The band gap of crystals of space group Cm and the search for a match

There are 12 crystals of space group Cm to choose from. We want one with a band gap of 1.34 eV, give or take 0.06 eV. Each candidate is calculated in turn with PBEsol in SIESTA 5.4.2. A separate method, r2SCAN, was used earlier to relax the crystal structures.

For each candidate, the table shows its known mean atomic mass.

\begin{tabular}{lr}
\hline
candidate & mean atomic mass (u) \\
\hline
NbMo2Si5Ge & 55.32 \\
Ca2Fe2BrClO4 & 37.12 \\
AlGa2As2P & 57.87 \\
NbAl2SbO8 & 33.05 \\
Al2GaAuSb4 & 100.96 \\
Al3SbAsP & 51.43 \\
MgZn3O4 & 35.56 \\
Ga3SbAsP & 72.80 \\
Si10GeSn & 39.35 \\
B3SbAsP & 43.35 \\
Ta4VCN4 & 84.28 \\
Ta3NbN5 & 78.42 \\
\hline
\end{tabular}

Earlier results for crystals of space group Cm show a pattern. Those with a higher mean atomic mass mostly have a smaller band gap. This guides the choice of the next candidate. The first candidate is Ta3NbN5. Its band gap comes out at 0.00 eV. That falls short. Next is B3SbAsP, whose mean atomic mass is lower at 43.35 u. The calculation yields 0.65 eV. The result is below the target. We turn to a crystal with a lower mean atomic mass: NbAl2SbO8, at 33.05 u. Its result is 2.81 eV. A straight line through the last two results puts the target at a mean atomic mass of about 40.06 u. Of the crystals left, Si10GeSn comes closest, at 39.35 u. It gives 0.37 eV. Draw a straight line through the last two points. It reaches the target at a mean atomic mass of roughly 36.85 u. Ca2Fe2BrClO4, at 37.12 u, is the closest match left. It gives 0.00 eV. Ca2Fe2BrClO4 breaks the rule of thumb. Its result is further from the target. Other things besides the mean atomic mass matter. The search continues. To bring the value up, we need a lower mean atomic mass. MgZn3O4 has 35.56 u and gives 1.33 eV. That matches the target of 1.34 eV. The search ends here, after six runs.